We had 10 crystals that contain zinc and wanted one with an elastic constant C12 of 161.39 GPa, give or take 3.00 GPa. Each candidate took its own PET-MAD-S 1.6 calculation in UPET 0.3.1, one after the other.

From earlier calculations we already had the volume per atom of each candidate, listed below.

```
candidate,structure,volume per atom (Å³)
CaHfZnIr,F-43m,18.8
TiZn,CsCl type,15.3
ZnAg2SiS4,I-4,20.8
Zn3Cd3Te4Se2,P3m1,29.7
ZnCdCl4,I-4,28.4
ZnGeO3,R-3,9.9
LiZnAlF6,P312,9.9
ZnSiAsP,R3m,20.4
Zn2Ga5Ge,P3m1,19.7
LaZn3As2P,P-6m2,28.0
```

We relied on a trend from earlier results for crystals that contain zinc: a larger volume per atom mostly came with a lower elastic constant C12.

The first candidate was Zn2Ga5Ge, and its elastic constant C12 came out as 49.83 GPa. Since the result was below the target, we moved to a smaller volume per atom and took ZnGeO3 (9.9 Å³), which gave 163.18 GPa. That matched the target of 161.39 GPa, and the search ended after two runs.